The search looks among 12 crystals of space group C2 for one with a mean nearest-neighbour distance of 2.289 Å, within 0.030 Å. Candidates are calculated one by one with LDA in VASP 6.6.1.

For each candidate, the mean atomic mass is known in advance:

```json
[
  {"candidate": "Si11Ge", "mean atomic mass (u)": 31.8},
  {"candidate": "Al3Ag5", "mean atomic mass (u)": 77.5},
  {"candidate": "Al2Cu2Se3S", "mean atomic mass (u)": 56.3},
  {"candidate": "In2Cu2Se3S", "mean atomic mass (u)": 78.2},
  {"candidate": "YScTa2O8", "mean atomic mass (u)": 52.0},
  {"candidate": "Li2S3N2O3", "mean atomic mass (u)": 18.6},
  {"candidate": "W2MoSi4Ge2", "mean atomic mass (u)": 80.1},
  {"candidate": "In2Ag2Se3S", "mean atomic mass (u)": 89.3},
  {"candidate": "Tl2Cu2Se3S", "mean atomic mass (u)": 100.6},
  {"candidate": "In2Au2Se3S", "mean atomic mass (u)": 111.6},
  {"candidate": "TiO2", "mean atomic mass (u)": 26.6},
  {"candidate": "Nb4AsP3", "mean atomic mass (u)": 67.4}
]
```

Earlier results for crystals of space group C2 show that those with a higher mean atomic mass mostly have a larger mean nearest-neighbour distance. This trend guided the choice of candidates.

1. First, W2MoSi4Ge2 is calculated: 2.560 Å.
2. The result exceeds the target. Al2Cu2Se3S, whose mean atomic mass is lower at 56.3 u, follows and gives 2.297 Å.

The crystal matches the target of 2.289 Å. The search ends after two runs.